# Crystals of space group P4/mmm that contain oxygen and their minimum direct gaps: finding a match

We're looking among 14 crystals of space group P4/mmm that contain oxygen for one with a minimum direct gap of 3.11 eV, give or take 0.09 eV. Each candidate is calculated with PBE in VASP, one after the other.

So before starting, here is the formation energy of each candidate, as found in earlier calculations.

```
candidate	formation energy (eV/atom)
TaAlPb2O6	-2.2098
CsZr2BiO6	-2.4801
Sr3ZrHf2O9	-3.3416
HfGe2SnO6	-1.5931
CsLuTi2O6	-2.8092
Rb2Zr2O5	-2.7055
NaLaHf2O6	-3.2712
BaZr2SnO6	-2.8181
AlBBi2O6	-1.5216
Na2NbSbO6	-2.0147
LuAl2BiO6	-2.5701
KLaSn2O6	-2.1125
Y2ScClO4	-3.1411
HfSn2Pb3O9	-1.7582
```

Among crystals of space group P4/mmm that contain oxygen, a higher formation energy has mostly gone with a smaller minimum direct gap in earlier results, so we can use the formation energy as a guide.

1. We start with CsZr2BiO6, and its minimum direct gap comes out at 2.56 eV.
2. The result is below the target, so we pick a crystal with a lower formation energy, namely BaZr2SnO6 at -2.8181 eV/atom, and get 3.11 eV.

Since the result is within the tolerance of the target value, this is the crystal we wanted.